## Reaching a target volume per atom in MoAs (Pnma) by varying the strain along [010] under uniaxial stress

The question: at which strain along [010] under uniaxial stress does the volume per atom of MoAs (Pnma) reach 16.358 Å³, within 0.007 Å³? Calculations with PET-MAD-S 1.6 in UPET answer it. Runs are available only at -0.75, 0, +0.75 and +1.5 %.

We begin at +0.75 %. The result is 16.412 Å³.

So far the value is too high. We know that stretching a crystal usually gives it more volume. The search therefore moves to 0 %. The result is 16.358 Å³. This meets the target within the tolerance. The search took two runs.